Aim: find which of 12 crystals of space group P-4m2 that contain nitrogen reaches a lattice parameter a of 3.6904 Å, give or take 0.0400 Å. Method PBE, program GPAW, one crystal at a time. The mean atomic mass of each candidate, known before the search:

\begin{tabular}{lr}
\hline
candidate & mean atomic mass (u) \\
\hline
InBN2 & 38.41 \\
RbScNiN2 & 43.43 \\
ScGaN2 & 35.67 \\
B2SbN & 39.35 \\
ZrHfN2F2 & 55.95 \\
KCuMoN2 & 45.32 \\
Ga2AsN & 57.09 \\
B2AsN & 27.64 \\
Mn3AgN & 57.34 \\
In2AsN & 79.64 \\
Cu2BrN & 55.25 \\
B2PN & 16.65 \\
\hline
\end{tabular}

For crystals of space group P-4m2 that contain nitrogen, earlier results suggest that the lattice parameter a is mostly larger where the mean atomic mass is higher. I pick candidates on that basis.

I begin with In2AsN and get 3.9547 Å. Too high. I switch to a lower mean atomic mass, choosing Mn3AgN at 57.34 u: 4.0090 Å. The result for Mn3AgN moved away from the target, against the rule of thumb, so mean atomic mass is not all that counts. I carry on. Since the value is too high, I pick KCuMoN2, whose mean atomic mass is lower at 45.32 u. Result: 3.6434 Å. Too low, so next a crystal with a higher mean atomic mass: Cu2BrN, at 55.25 u. It gives 3.3312 Å. For Cu2BrN the value went the wrong way despite its mean atomic mass, so the rule of thumb does not hold every time. The search continues. Since the value is too low, I pick Ga2AsN, whose mean atomic mass is higher at 57.09 u. Result: 3.6641 Å. This crystal meets the target of 3.6904 Å, and the search is over.